The goal is the share of O replaced by F at which SrCu2O3 (Cmmm) has a lattice parameter c of 3.498 Å, to within 0.003 Å. Each run uses CHGNet 0.3.0 in the chgnet package. Runs are possible only at 0, 5.56, 8.33 and 16.67 %.

We start at 16.67 % and get 3.488 Å.

The result is too low, and the first run sat at the edge of the range. So only one direction is left. Running 8.33 % gives 3.505 Å.

Result of the search: no setting fits. 3.498 Å sits between the values for the neighbours 8.33 % and 16.67 %, and both are too far off. The nearer is 8.33 %, at 3.505 Å. Joining the two results by a straight line gives about 11.8 %.